Selecting from crystals that contain nitrogen by maximum zone-centre phonon frequency without LO shift

Which of 10 crystals that contain nitrogen has a maximum zone-centre phonon frequency without LO shift of 720.86 cm⁻¹? A deviation of up to 40.00 cm⁻¹ is accepted. The maximum zone-centre phonon frequency without LO shift is computed with PET-MAD-S 1.6+D3(BJ) in UPET 0.3.1, for one crystal after another. Earlier calculations provide the starting data. The table lists the mean nearest-neighbour distance for each candidate.

| candidate | mean nearest-neighbour distance (Å) |
|---|---|
| Sc2GaIn3N6 (Cm) | 2.2034 |
| Sc4AlN5 (I4/mmm) | 2.1217 |
| Si4GeSnN8 (Pm) | 1.7552 |
| Y2ScInN4 (R3m) | 2.3422 |
| GaIn2As2N (I-4m2) | 2.3319 |
| CsLaNF (R3m) | 2.6447 |
| InB5PN5 (Cm) | 1.5433 |
| AlB5PN5 (Cm) | 1.5154 |
| AsPN2F4 (Cm) | 1.6100 |
| SrCa2SbN (P4/mmm) | 2.6537 |

Among crystals that contain nitrogen, a larger mean nearest-neighbour distance mostly goes with a lower maximum zone-centre phonon frequency without LO shift. The search uses this to choose the next candidate. The search begins with Sc4AlN5, which gives a maximum zone-centre phonon frequency without LO shift of 783.03 cm⁻¹. The value is too high. GaIn2As2N is calculated next, because its mean nearest-neighbour distance of 2.3319 Å is larger. The result is 428.17 cm⁻¹. From the two latest results, a linear estimate puts the target at a mean nearest-neighbour distance of 2.1585 Å. The next candidate is Sc2GaIn3N6, whose mean nearest-neighbour distance is 2.2034 Å. The calculation gives 646.15 cm⁻¹. Search outcome: no match. The wanted crystal should have a mean nearest-neighbour distance between 2.1217 Å and 2.2034 Å, according to the results and the rule that guided the search. The remaining candidates all lie outside this range. Of the crystals computed, Sc4AlN5 came closest, with 783.03 cm⁻¹.